This search concerns 9 crystals with the zinc-blende structure, of which one with a Young's modulus within 3.0 GPa of 81.2 GPa is to be found. Each candidate is evaluated separately in SIESTA with PBEsol+D3(BJ). For each candidate, the volume per atom has been obtained in earlier calculations. These values are listed here.

```
candidate  volume per atom (Å³)
InAs                     27.908
GaSb                     28.162
AlSb                     28.737
MgO                      12.002
InP                      25.171
InSb                     34.007
SiC                      10.310
MgSe                     25.909
CdSe                     27.047
```

In earlier results for crystals with the zinc-blende structure, the volume per atom and the Young's modulus mostly move in opposite directions: a larger volume per atom goes with a lower Young's modulus. This trend is used in selecting the next candidate.

Starting with MgSe, a value of 40.5 GPa was obtained.

As the last result is too low, MgO, with a smaller volume per atom (12.002 Å³), was calculated next and gave 111.7 GPa.

To bring the value down, the search moved to a larger volume per atom: InP, with 25.171 Å³, gave 81.5 GPa.

This is within the tolerance of the target, so this crystal is the one sought, and the search was ended after three runs.